## The search for a specified density among crystals of space group Pm-3m

Using PBE in VASP 6.6.1, we calculate the density of one candidate after another from 13 crystals of space group Pm-3m until one comes within 0.2 g/cm³ of 7.4 g/cm³. As a guide, the table below shows the mean atomic mass of each candidate, known beforehand.

```
candidate  mean atomic mass (u)
Mg3ZnS4                   33.32
Pb4SeS3                  125.49
ScIn3N4                   55.68
Mg3ZnSe4                  56.77
Gd3InN                   120.12
Gd3AlGe                  114.27
Sn                       118.71
Ba3CaH8                   38.34
La4SbAs3                 112.77
Rb8SeS3                   71.57
Ni2CuSn                   74.91
Pb4Te3S                  155.46
Mg3ZnO4                   25.29
```

The choice is guided by earlier results for crystals of space group Pm-3m, in which those with a higher mean atomic mass mostly have a higher density as well.

The search begins with Ba3CaH8, for which the calculation gives 3.4 g/cm³. As the result lies below the target, the next choice is Sn, with a higher mean atomic mass of 118.71 u. It gives 6.7 g/cm³. From the last two results, a straight line suggests a mean atomic mass of about 135.76 u. The remaining candidate closest to this is Pb4SeS3 (125.49 u), giving 7.5 g/cm³. This crystal is therefore the one we were looking for, and no further candidates need checking.